A volume per atom of 10.74 Å³, within 0.02 Å³, is targeted for LiTaO3 (R3c) by varying the biaxial strain in the (10-10) plane. All runs were made in the unnamed code with PBEsol. Apart from -1.6, -0.8, 0, +0.8 and +1.6 %, no settings are accessible to the runs.

At 0 %, a value of 10.50 Å³ is obtained. The value so far is too low. Since stretching a crystal usually gives it more volume, the next run uses +0.8 %, which gives 10.62 Å³. A straight line through the last two runs reaches the target at about +1.60 %. The nearest available setting is +1.6 %, which gives 10.75 Å³. With this, the tolerance is satisfied and the search was stopped.